Using GPAW with PBEsol, runs at several values of the pressure are made until the mean nearest-neighbour distance of Ti3Co3SiGe2 (P-6) is within 0.0020 Å of 2.3710 Å. Runs are available only at the following settings: 0, 4, 8 and 12 GPa.

The first calculation is done at 0 GPa and comes out at 2.3998 Å. The value so far is too high. Since pressure usually brings the atoms closer together, the next setting to try is 8 GPa, and it gives 2.3709 Å.

That is within the tolerance, so the search ends here. To hit 2.3710 Å exactly, interpolation between the runs gives a setting of about 7.97 GPa.